The question is at which pressure the lattice parameter c of Sb4N3F3 (C2/m) reaches 9.20 Å, within 0.02 Å. Calculations with PBEsol in VASP provide the answer. Only the settings 0, 3, 6 and 12 GPa can be examined, as the runs are restricted to these values.

The first calculation, at 0 GPa, gives 9.35 Å.

Because pressure usually shortens the lattice parameters, a result that is too high points to the side of the range where 3 GPa lies, and the run at that setting gave 9.28 Å.

Drawing a straight line through the last two points suggests a setting of about 6.4 GPa. The calculation at 6 GPa, the nearest possible value, gives 9.20 Å.

This is close enough to the target of 9.20 Å, and the search ended after three runs.

The runs described above are listed in the following table in the order in which they were carried out.

| pressure (GPa) | c (Å) |
|---|---|
| 0 | 9.35 |
| 3 | 9.28 |
| 6 | 9.20 |